At which shear strain between [100] and [010] does the mean nearest-neighbour distance of TaVO5 (P2_1/m) come to 1.794 Å, within 0.001 Å? Calculations with PBEsol in VASP 6.6.1 answer this. Runs can only be set up at the following settings: 0, +2.25, +4.5 and +6.75 %.

The first run, at 0 %, gives 1.804 Å. Since the starting setting was an extreme one and its result came out too high, the search can only move in one direction. Trying +2.25 % gives 1.797 Å. That moved in the right direction, though not far enough. Going further, to +4.5 %, gives 1.794 Å. With 1.794 Å at +4.5 %, the search is finished after three runs.

Below, each run appears in the order it was made.

```json
[
  {"strain (%)": 0, "mean nearest-neighbour distance (Å)": 1.804},
  {"strain (%)": 2.25, "mean nearest-neighbour distance (Å)": 1.797},
  {"strain (%)": 4.5, "mean nearest-neighbour distance (Å)": 1.794}
]
```